To find the share of Si replaced by Hf that brings the volume per atom of SiO2 (rutile) to 7.81 Å³ (within 0.20 Å³), I ran a series of SOGGA calculations with VASP. The choice is limited to 0, 25, 50, 75 and 100 %, so any answer has to be one of those.

The first run, at 50 %, gives 10.08 Å³.
Too high, but a single run doesn't show the trend. A second run at 25 % gives 9.00 Å³.
We moved toward the target but didn't reach it, so I continued to 0 %, which gives 7.83 Å³.
That is within the tolerance, so the search stops here.